## Finding the strain along [001] under uniaxial stress that gives SiGe2Sn (P-4m2) a wanted volume per atom

The question here concerns SiGe2Sn (P-4m2): what strain along [001] under uniaxial stress brings its volume per atom to 25.05 Å³, give or take 0.02 Å³? Calculations with PET-MAD-S 1.6, carried out in UPET, provide the answer. In answering it, we can draw only on calculations at 0, +1.2, +2.4 and +3.6 %, the settings at which runs are possible.

A first calculation at 0 % returns 24.92 Å³.
The result up to this point is too low. It is known that stretching a crystal usually gives it more volume, so the setting has to be shifted accordingly, and with +1.2 % the calculation gives 25.04 Å³.
This lies within the tolerance of the target, so the search ends here.